The question is this. At which biaxial strain in the (001) plane does the minimum direct gap of Si2SnC3 (Cm) reach 1.385 eV, within 0.010 eV? We answer it with calculations using PBE in VASP. Only a fixed set of settings can be run: -1.5, -0.75, 0, +0.75 and +1.5 %.

A first calculation at 0 % gives 1.332 eV. Too low. Since one run gives no direction, the next run is at +1.5 %, and it yields 1.420 eV. From the last two points, a straight line predicts the target at roughly +0.90 %. At +0.75 %, the nearest available setting, we get 1.380 eV. We are now within the tolerance, and the search is complete.